## Finding the pressure that gives SiGeO4 (P6_3mc) the wanted band gap

The question is at which pressure the band gap of SiGeO4 (P6_3mc) reaches 4.72 eV, within 0.06 eV. We answer it with PBEsol calculations in Quantum ESPRESSO. The set of possible runs is limited to 0, 5, 10 and 20 GPa.

At 0 GPa, the first calculation comes out at 3.99 eV. So the opening run was at the edge of the range, and it gave too low a value. There is no room to go further out, which means every remaining candidate is on one side. We take 10 GPa next and get 4.71 eV. This result is within the tolerance, which ends the search.